This search looks for the pressure at which the volume per atom of Co3Ru3WMo (P-6m2) comes to 12.221 Å³, within 0.040 Å³. Each run uses PET-OMAD-S in UPET. Only the values 0, 5, 10 and 20 GPa can be sampled in the calculations.

The first run, at 0 GPa, gives 12.607 Å³. The value is too high at this point. We moved to 10 GPa, since pressure lowers the volume per atom. The new value is 12.210 Å³. This result lies close enough to the target of 12.221 Å³. The search stops after two runs. The runs, interpolated, place an exact 12.221 Å³ at about 9.72 GPa.